The question is which of 9 point defects in crystals that contain tin has a change in volume per atom of 0.828 %, within 0.100 %. The change in volume per atom is calculated with vdW-DF-C09 in SIESTA 5.4.2, for one candidate at a time.

For each candidate, the distance to the site's neighbours is already known from earlier calculations. The following table gives these values.

```
candidate  crystal structure                      defect  mean distance to neighbours (Å)
Zn2SiSnN4                 Pc                      25% Al                             1.90
SnS2                I4_1/amd  Rh-doped, cell of 24 atoms                             2.39
Si5GeSn4                  Cm                    12.5% Sb                             2.68
SiGe5Sn2                P3m1                    12.5% In                             2.58
SnO2                    Pa-3  Ta-doped, cell of 24 atoms                             2.02
Sn2H2S                  C2/m   N-doped, cell of 30 atoms                             2.94
BaSnF4                P4/nmm  In-doped, cell of 24 atoms                             2.21
ZrSnS4                  P3m1                    4.17% As                             2.68
Sn2TeSeS2               P3m1  Al-doped, cell of 24 atoms                             2.56
```

The choice is guided by earlier results. For point defects in crystals that contain tin, those with a larger distance to the site's neighbours mostly show a smaller change in volume per atom. The first candidate is SiGe5Sn2 with 12.5% In. Its change in volume per atom comes out as -0.069 %. Since this is too low, Rh-doped SnS2 is chosen next. Its distance to the site's neighbours, 2.39 Å, is smaller. It gives -2.363 %. Against the rule of thumb, Rh-doped SnS2 moved the result away from the target. So the distance to the site's neighbours is only a rough guide. The search goes on. As the result falls short of the target, we turn to a crystal with a smaller distance to the site's neighbours, namely Zn2SiSnN4 with 25% Al (1.90 Å), which yields 0.747 %. That matches the target. No further crystal needs to be checked.